## Tuning the uniaxial stress of MnNi (CsCl type) by strain along [001] under uniaxial stress

Using PET-OMat-S in UPET, we look for the strain along [001] under uniaxial stress at which the uniaxial stress of MnNi (CsCl type) comes to 0.70 GPa, with a tolerance of 0.10 GPa. We can only run the calculations at -2, -1, +1 and +2 %.

At −2 %, our first run yields −1.20 GPa.

The current value is too low, and more stretching needs more tensile stress. The next setting is therefore −1 %. It returns −0.51 GPa.

We fit a straight line to the last two runs and find the target at roughly +0.8 %. Running at +1 %, the nearest available setting, gives 0.44 GPa.

Drawing a straight line through the last two results, we place the target at about +1.5 %. At +2 %, the nearest setting we can use, the result is 0.76 GPa.

The search stops here, with four runs in total, because this value matches 0.70 GPa closely enough.